## The transverse strain of W (Pm-3n) as a function of strain along [111] under uniaxial stress

Using SevenNet-l3i5 in SevenNet 0.13.0, we search for the strain along [111] under uniaxial stress that gives W (Pm-3n) a transverse strain of −0.42 %, within a tolerance of 0.08 %. Calculations can be done at -2, -1, +1 and +2 % and at no other settings.

Our first calculation is at −1 %, and it gives 0.40 %. We are too high at the moment. Recall that a crystal that is stretched in one direction usually shrinks across it. Following that, we try +2 % next, which gives −0.79 %.

Drawing a straight line through the last two results, we expect the target at about +1.1 %. At +1 %, the nearest setting we can use, the result is −0.40 %. That is within the tolerance, so the search ends here after three runs.

Here are all of these runs together, in the order in which we did them.

| strain (%) | transverse strain (%) |
|---|---|
| −1 | 0.40 |
| 2 | −0.79 |
| 1 | −0.40 |